The task is to find the strain along [110] under uniaxial stress at which the volume per atom of TiSnPb2O6 (Fm-3m) reaches 12.973 Å³, within 0.007 Å³. We answer it with PET-MAD-S 1.6 calculations in UPET. Here the available settings are -1, 0, +1 and +2 %, and results exist for no others.

A first calculation at 0 % yields 12.861 Å³. As the value we have is too low, we use the fact that stretching a crystal usually gives it more volume to decide where to go next. This points to +1 %, for which the calculation gives 12.906 Å³. The linear estimate from the last two runs is about +2.5 %, so the next run is at the nearest available setting, +2 %. It gives 12.970 Å³. That is close enough to the target, and the search is complete after three runs.